Target mean nearest-neighbour distance for TaVO5 (P2_1/m): search over the strain along [100] under uniaxial stress

This page records a search for the strain along [100] under uniaxial stress that gives TaVO5 (P2_1/m) a mean nearest-neighbour distance of 1.8192 Å, within 0.0008 Å. All runs were made with PET-OMat-S in UPET 0.3.1. The runs are restricted to -1, -0.5, 0, +0.5 and +1 %.

The search is started at +1 %, where 1.8128 Å results. Too low a value was returned by the first run, made at an extreme setting. This left settings on a single side, of which +0.5 % was taken next. It gave 1.8156 Å. The linear estimate from the last two runs is about −0.14 %. At 0 %, the closest setting available, 1.8192 Å is obtained. Since the tolerance is satisfied, the search stops at this point, after three runs.